### The band gap across crystals that contain antimony and the choice of a candidate

The task is to identify, among 13 crystals that contain antimony, a crystal whose band gap equals 1.878 eV within 0.100 eV. Calculations are performed with HSE06@PBE in GPAW for one candidate at a time. As a preliminary step, the crystal structures had been relaxed with PBE, and these structures were then used unchanged. To guide the search, we use the mean atomic mass, which is known for each candidate and is shown below.

| candidate | mean atomic mass (u) |
|---|---|
| Zn3Sb2O8 (C2/c) | 43.7 |
| Al2Ga4SbAs2P3 (Cm) | 58.1 |
| Al2SbAs (Pmn2_1) | 62.7 |
| SiSb2O5 (Cmc2_1) | 44.0 |
| LiSbTe2 (R-3m) | 96.0 |
| Al6SbP5 (Pmm2) | 36.5 |
| Al8Bi2Sb3As3 (Fmm2) | 76.5 |
| Sr2AlSbO6 (Fm-3m) | 42.0 |
| Al5Sb2AsP2 (C2) | 51.5 |
| BiSb3Te5Se (Cm) | 129.1 |
| Tl9SbAs2S9 (P3m1) | 114.3 |
| K4AgAuSb2 (C2/m) | 88.1 |
| Li2BiSbF12 (P-1) | 35.8 |

For crystals that contain antimony, earlier results indicate that a higher mean atomic mass mostly comes with a smaller band gap, so the next candidate is picked accordingly. We begin with Al2SbAs, and the calculation gives 1.530 eV. To raise the value toward the target, a crystal with a lower mean atomic mass is chosen next: Al5Sb2AsP2, at 51.5 u, which gives 1.890 eV. This lies within the tolerance around the target of 1.878 eV, so this crystal is the one sought, found after two runs.